### Searching crystals that contain platinum for a crystal with a given effective electron mass

We search 11 crystals that contain platinum for one with an effective electron mass of 0.365 mₑ, within 0.030 mₑ, and calculate the effective electron mass with PBEsol in CP2K 2026.2 for one candidate at a time. The candidates and their band gaps, known from earlier calculations, appear in the table.

```json
[
  {"candidate": "TiPtGe (half-Heusler)", "band gap (eV)": 0.934},
  {"candidate": "BaPtS3 (P6_3/mmc)", "band gap (eV)": 0.480},
  {"candidate": "Rb4TiPtBr12 (P-3m1)", "band gap (eV)": 1.250},
  {"candidate": "HfPtGe (half-Heusler)", "band gap (eV)": 1.269},
  {"candidate": "CdPtH6 (R-3)", "band gap (eV)": 0.911},
  {"candidate": "Zr2PdPtSiGe (Pmm2)", "band gap (eV)": 0.873},
  {"candidate": "Rb4PdPtCl8 (I4/mmm)", "band gap (eV)": 1.426},
  {"candidate": "Ti3Pt3SiGe2 (C222)", "band gap (eV)": 0.914},
  {"candidate": "PtP2 (Pa-3)", "band gap (eV)": 1.225},
  {"candidate": "Rb4TiPtCl12 (P-3m1)", "band gap (eV)": 1.793},
  {"candidate": "Ti3Pt3SiGe2 (C222_1)", "band gap (eV)": 0.929}
]
```

For crystals that contain platinum, earlier results show that the effective electron mass mostly rises with the band gap, with a larger band gap giving a larger effective electron mass. This steers the search. The search begins with Ti3Pt3SiGe2 (C222_1). Its effective electron mass is 0.537 mₑ. To bring the value down, we take Zr2PdPtSiGe, a crystal with a smaller band gap of 0.873 eV. The result is 0.808 mₑ. Against the rule of thumb, Zr2PdPtSiGe takes us further from the target. The band gap is clearly not all that counts, and we go on. We are above the target and move to a smaller band gap: BaPtS3, at 0.480 eV, yields 0.358 mₑ. This is the crystal in question, and the search ends after three runs.